## Finding the strain along [0001] under uniaxial stress that gives ScAlGaInO6 (R3) a set minimum direct gap

Find, with LDA in CP2K 2026.2, the strain along [0001] under uniaxial stress that gives ScAlGaInO6 (R3) a minimum direct gap of 2.682 eV within 0.010 eV. Before these calculations, the structures were relaxed using PBE. Only the settings -3, -1.5, 0, +1.5 and +3 % are available for runs.

The run at 0 % comes out at 2.754 eV. Too high, and one run shows no direction, so a second run follows at +3 %: 2.608 eV. The last two runs, joined by a straight line, point to about +1.5 %. At +1.5 %, the closest available, the result is 2.688 eV. The target of 2.682 eV is met within the tolerance, and the search stops here.